Task: pick out, from 9 crystals of space group P4/nmm, one with a mean nearest-neighbour distance of 3.004 Å (within 0.020 Å). The mean nearest-neighbour distance comes from WC runs in GPAW, one crystal per run.

The mean atomic mass is already known for every candidate. It is listed below.

```
candidate  mean atomic mass (u)
ZrSiS                        50
SrClF                        47
KCaBi                        96
TiAl                         37
NaSnSb                       88
KMgBi                        91
SrIF                         78
CaBe2Ge2                     41
SrBrF                        62
```

Earlier work on crystals of space group P4/nmm helps here. In those crystals, the mean nearest-neighbour distance mostly rises as the mean atomic mass rises. So we pick candidates accordingly.

Our first choice is SrClF. The calculation gives 2.667 Å.

The value falls short. We choose SrIF next, since its mean atomic mass, 78 u, is higher. It gives 2.789 Å.

That is too low. So we pick a crystal with a higher mean atomic mass: KCaBi, whose mean atomic mass is 96 u. It gives 3.320 Å.

Drawing a straight line through the last two results suggests a mean atomic mass of about 85 u. Next is NaSnSb, which comes nearest with 88 u. It returns 3.061 Å.

After four runs, the search stops without finding the crystal. The results and the guiding rule point to a mean atomic mass between 78 u and 88 u. No candidate left untried lies in that interval. The nearest was NaSnSb, with 3.061 Å.